We search 16 crystals that contain niobium for a formation energy of −0.762 eV/atom, within 0.100 eV/atom. One candidate is calculated at a time, with MACE-MPA-0 in MACE 0.3.16. Earlier calculations give the mean nearest-neighbour distance of every candidate. The values are listed below.

```
candidate,mean nearest-neighbour distance (Å)
NbCu6Mo (P4/mmm),2.578
Ba2ZrNb3Pb2O12 (I4mm),2.222
NbAlTe2 (P-3m1),2.899
ZrNbC2 (P-3m1),2.323
Sr2NbBiO6 (Amm2),2.054
Nb3Cd (Pm-3n),2.724
Nb3Cr2N5 (C2/m),2.064
KNaTaNbO6 (Pmm2),2.094
Zr2TaNbN4 (P-6m2),2.233
KCaZrNbO6 (F-43m),2.197
Ti5NbN6 (P-3m1),2.122
NaNbO3 (R-3),2.015
TiNbRu2 (Heusler),2.707
LaNbSn2O6 (P4/mmm),2.250
Nb3SnPb2O9 (P4/mmm),2.207
Nb4P2O (P-6m2),2.267
```

In earlier results for crystals that contain niobium, the mean nearest-neighbour distance and the formation energy mostly rise together. A larger mean nearest-neighbour distance points to a higher formation energy. This guides the search.

1. The search begins with NbAlTe2, which gives −0.120 eV/atom.
2. This is too high. So a crystal with a smaller mean nearest-neighbour distance is next: Nb3Cd, with 2.724 Å. It gives 0.173 eV/atom.
3. The result for Nb3Cd moved away from the target, against the rule of thumb. So mean nearest-neighbour distance is not all that counts. The search goes on. Since the value exceeds the target, I took NbCu6Mo, whose mean nearest-neighbour distance is smaller at 2.578 Å. The result was 0.236 eV/atom.
4. The result for NbCu6Mo does not follow the rule of thumb. So mean nearest-neighbour distance does not explain everything. The search continues. Since the value was above the target, we chose a crystal with a smaller mean nearest-neighbour distance. The choice was ZrNbC2, at 2.323 Å, which gave −0.257 eV/atom.
5. The last two results give a linear estimate: a mean nearest-neighbour distance of about 2.062 Å. Of the candidates left, Nb3Cr2N5 is closest, at 2.064 Å. It gives −0.718 eV/atom.

This crystal meets the target of −0.762 eV/atom. The search ends here.